We look for the pressure at which Rh (fcc) has a shear modulus of 195.4 GPa. A deviation of up to 2.0 GPa is accepted. Each run is a PBEsol calculation with Quantum ESPRESSO. Only the settings 0, 5, 10, 15 and 20 GPa are available for runs.

We start at 0 GPa. The result is 175.1 GPa.

The opening run used one end of the settings. Its value is below what we want. Only the settings on one side can help now. With 10 GPa, the result is 195.0 GPa. This matches 195.4 GPa within the tolerance. No further runs are needed.